Candidates: 9 crystals of space group P4/mmm that contain selenium. Wanted: a minimum direct gap of 0.20 eV, tolerance 0.04 eV. The minimum direct gap is computed candidate by candidate with PBE in GPAW. The following table gives the mean nearest-neighbour distance of each candidate. All values come from earlier calculations.

```json
[
  {"candidate": "ZrPbSeO2", "mean nearest-neighbour distance (Å)": 2.39},
  {"candidate": "Hf2SeSCl4", "mean nearest-neighbour distance (Å)": 2.50},
  {"candidate": "Hf2SeSF4", "mean nearest-neighbour distance (Å)": 2.19},
  {"candidate": "Pb2TeSe", "mean nearest-neighbour distance (Å)": 3.20},
  {"candidate": "GePb3Se4", "mean nearest-neighbour distance (Å)": 2.96},
  {"candidate": "Pb4Se3S", "mean nearest-neighbour distance (Å)": 3.05},
  {"candidate": "Pb4Te3Se", "mean nearest-neighbour distance (Å)": 3.19},
  {"candidate": "CaTiSeO2", "mean nearest-neighbour distance (Å)": 2.26},
  {"candidate": "Mg2SeS", "mean nearest-neighbour distance (Å)": 2.68}
]
```

The search relies on earlier results for crystals of space group P4/mmm that contain selenium. In these, the minimum direct gap is mostly smaller where the mean nearest-neighbour distance is larger. The first candidate is Pb4Se3S. Its minimum direct gap comes out as 0.34 eV. That is too high. Next comes a crystal with a larger mean nearest-neighbour distance: Pb4Te3Se, at 3.19 Å. It gives 0.40 eV. The result for Pb4Te3Se moved away from the target, against the rule of thumb. The mean nearest-neighbour distance is not all that counts. The search goes on. Since the value is too high, Pb2TeSe is tried next for its larger mean nearest-neighbour distance of 3.20 Å. It gives 0.18 eV. This crystal fits. The search is complete after three runs.